## Finding a desired mean nearest-neighbour distance among crystals that contain tellurium

Target: a mean nearest-neighbour distance of 1.84 Å, within 0.03 Å. Candidates: 13 crystals that contain tellurium. Method: LDA in Quantum ESPRESSO, one candidate per run.

The known mean atomic masses of the candidates are as follows.

```
candidate          mean atomic mass (u)
MoTeO6 (P4mm)                      39.9
LiInTe2 (I-42d)                    94.2
TaMoTeS3 (P3m1)                    83.4
La2TeS (P4/mmm)                   109.4
La4P3Te (Pm-3m)                    97.0
WMoTe3Se (P3m1)                   123.6
Pb2TeSe (R-3m)                    155.2
Zn3CdTe2S2 (P3m1)                  78.5
Be3CdTe4 (P-43m)                   81.2
In2CdTe4 (I-4)                    121.8
HgTe (NiAs type)                  164.1
Ge3TeSeS (P3m1)                    76.1
Cs2Te (P6_3/mmc)                  131.1
```

For crystals that contain tellurium, mean atomic mass and mean nearest-neighbour distance mostly rise together in earlier results. A higher mean atomic mass therefore suggests a larger mean nearest-neighbour distance. The search begins with La2TeS, which gives 3.05 Å. This is too high, so a crystal with a lower mean atomic mass is next: MoTeO6, with 39.9 u. It gives 1.85 Å. This is the crystal sought. In total, two runs were made.